Search over biaxial strain in the (001) plane for a chosen mean nearest-neighbour distance of Si2GeSn3N8 (Pm)

At which biaxial strain in the (001) plane does the mean nearest-neighbour distance of Si2GeSn3N8 (Pm) come to 1.847 Å, within 0.001 Å? Calculations with PET-MAD-S 1.6 in UPET answer this. The data set covers -2, -1, 0, +1 and +2 % and no intermediate settings.

First, at 0 %: 1.839 Å. So far the result is too low, and stretching a crystal usually moves its atoms apart. This points to +2 % as the next setting. It gives 1.847 Å. With the target of 1.847 Å met within the tolerance, the search ends.